The pressure that gives Li2S (antifluorite) a chosen Young's modulus

The task is to find a pressure for Li2S (antifluorite). At that pressure, the Young's modulus should be 89.50 GPa, within 1.00 GPa. Calculations with PBEsol in Quantum ESPRESSO answer this. The settings at which a calculation may be performed are restricted to 0, 3, 6 and 12 GPa.

The search begins at 6 GPa. There the value is 97.82 GPa. The value is too high. With one run, the direction is open. A second run at 12 GPa yields 109.46 GPa. A linear estimate from the last two runs points to about 1.7 GPa. The run at 3 GPa is the nearest possible. Its value is 89.87 GPa. The value is close enough to the target. No further runs are needed.